## Search for a target effective electron mass among crystals that contain tantalum

I was looking for one among 12 crystals that contain tantalum with an effective electron mass of 3.14 mₑ, to within 0.10 mₑ. Each candidate was calculated in turn in VASP using r2SCAN.

The table below lists the band gap of each candidate, taken from earlier calculations.

| candidate | structure | band gap (eV) |
|---|---|---|
| ScTaGe2O6 | Fm-3m | 1.944 |
| TaInPb2O6 | I4/m | 2.779 |
| TaNbIn2O8 | P2 | 3.900 |
| TaFeO4 | Cmcm | 0.933 |
| K2TaNbO6 | R3m | 2.567 |
| MgTa2O6 | Cmmm | 3.005 |
| K3Ta2NbB2O12 | Amm2 | 2.883 |
| Ca2TaN3 | C2/m | 1.234 |
| TaVO5 | Pnma | 2.505 |
| LaScTa2O8 | I-4 | 4.294 |
| Lu2TaNbO8 | P2 | 3.998 |
| Ta4Fe4Bi3Sb | P-43m | 1.115 |

I relied on a trend seen in earlier results for crystals that contain tantalum: a larger band gap mostly came with a larger effective electron mass. The search began with Ta4Fe4Bi3Sb, for which I got 0.38 mₑ. That was too low, so I took a crystal with a larger band gap next: TaNbIn2O8, with a band gap of 3.900 eV. It gave 1.25 mₑ. The result was below the target, so the next candidate needed a larger band gap. I chose LaScTa2O8 (4.294 eV), which gave 3.08 mₑ. That matched the target of 3.14 mₑ within the tolerance, which made this crystal the answer.